## Determination of the biaxial strain in the (001) plane at which LaSO (Cmce) attains a given density

The density of LaSO (Cmce) is to be brought to 5.36 g/cm³, with a tolerance of 0.01 g/cm³, by varying the biaxial strain in the (001) plane. All values are obtained from r2SCAN calculations in VASP. It is assumed that runs are possible at -2.25, -1.5, -0.75 and 0 % and at no other settings.

The first run, at 0 %, gives 5.31 g/cm³. It is known that stretching a crystal usually lowers its density. With the current value too low, the setting is therefore moved to -1.5 %, and 5.41 g/cm³ is obtained.

The linear estimate from the last two runs is about -0.75 %. Since -0.75 % is the nearest available setting, it is chosen, and it gives 5.36 g/cm³. Since this lies within the tolerance, no further run is needed.